# Search over biaxial strain in the (001) plane for a target density of TaNb3As2P2 (C2)

Calculations with r2SCAN in VASP are used to find the biaxial strain in the (001) plane at which the density of TaNb3As2P2 (C2) comes to 7.8 g/cm³, within 0.1 g/cm³. The runs are limited to 0, +1.5, +3 and +4.5 %, and no other settings can be calculated.

A first run was made at 0 %, giving 8.3 g/cm³.

Because stretching a crystal usually lowers its density, a value that is too high indicates on which side the next setting should lie. The run is therefore made with +1.5 %. It gives 8.2 g/cm³.

The direction of the last step was correct, but it did not go far enough. At +3 %, further on, 8.0 g/cm³ was obtained.

A linear estimate from the last two runs places the target near +4.5 %. The closest available setting is +4.5 %, where 7.8 g/cm³ was obtained.

The result lies within the tolerance of the target, and no further runs are made. In total, four runs were required.